# A target change in volume per atom among point defects in crystals that contain indium

I look for a change in volume per atom of -1.50 %, within 0.10 %, among 13 point defects in crystals that contain indium. The calculations are done with PBE in GPAW, one crystal at a time.

I start from the distance to the site's neighbours of the candidates, which is known from earlier calculations:

```json
[
  {"candidate": "Al2GaInSb2As2", "crystal structure": "Pm", "defect": "25% S, +1.2% biaxial strain in the (001) plane", "mean distance to neighbours (Å)": 2.621},
  {"candidate": "In3AsP2", "crystal structure": "P3m1", "defect": "Cd-doped, cell of 24 atoms", "mean distance to neighbours (Å)": 2.613},
  {"candidate": "AlGa4InSb6", "crystal structure": "P3m1", "defect": "Hg-doped, cell of 36 atoms", "mean distance to neighbours (Å)": 2.807},
  {"candidate": "GaInBiAs", "crystal structure": "Pmm2", "defect": "25% Sn", "mean distance to neighbours (Å)": 2.850},
  {"candidate": "AlGaIn2As4", "crystal structure": "Pmm2", "defect": "Sn-doped, cell of 32 atoms", "mean distance to neighbours (Å)": 2.698},
  {"candidate": "GaInS3", "crystal structure": "R32", "defect": "Zn-doped, cell of 30 atoms", "mean distance to neighbours (Å)": 2.573},
  {"candidate": "LiIn2", "crystal structure": "CdI2 type", "defect": "25% Ga", "mean distance to neighbours (Å)": 3.183},
  {"candidate": "Al3InAs4", "crystal structure": "P-43m", "defect": "Sn-doped, cell of 32 atoms", "mean distance to neighbours (Å)": 2.664},
  {"candidate": "GaInSb2", "crystal structure": "P3m1", "defect": "5.56% Si", "mean distance to neighbours (Å)": 2.539},
  {"candidate": "InHF2", "crystal structure": "P4/mmm", "defect": "Ti-doped, cell of 32 atoms", "mean distance to neighbours (Å)": 1.864},
  {"candidate": "Al3InAs3P", "crystal structure": "R3m", "defect": "Sb-doped, cell of 48 atoms", "mean distance to neighbours (Å)": 2.640},
  {"candidate": "In5As2P3", "crystal structure": "Imm2", "defect": "10% Zn", "mean distance to neighbours (Å)": 2.465},
  {"candidate": "Al3Ga2InAs6", "crystal structure": "Cm", "defect": "Sb-doped, cell of 24 atoms", "mean distance to neighbours (Å)": 2.659}
]
```

Earlier results for point defects in crystals that contain indium show that those with a larger distance to the site's neighbours mostly have a larger change in volume per atom. I use this to guide my choice.

The first candidate is Cd-doped In3AsP2. It gives -0.32 %. Too high, then. I move to In5As2P3 with 10% Zn, whose distance to the site's neighbours is smaller at 2.465 Å, and get -2.61 %. A straight line through the last two results puts the target at a distance to the site's neighbours of about 2.537 Å. Of the crystals left, GaInSb2 with 5.56% Si comes nearest, at 2.539 Å, and it gives -1.56 %. That is within the tolerance, so this is the crystal I was looking for.